Task: find the strain along [001] under uniaxial stress at which the band gap of ZrHf3O8 (P-42m) reaches 4.35 eV, within 0.02 eV. Each run calculates the band gap with PBEsol in GPAW 26.7.0. Only the settings -3, -2, -1 and 0 % are available for runs.

Starting at −2 %, the result is 4.14 eV. This is too low, and one run does not show which way to go, so a second run is made at −3 %. It gives 3.96 eV. The linear estimate from the last two runs is about −0.8 %. The next run uses the nearest available setting, −1 %, and gives 4.29 eV. The last step moved toward the target without reaching it. At 0 %, further on, the result is 4.34 eV. With this result inside the tolerance, the search for 4.35 eV is complete.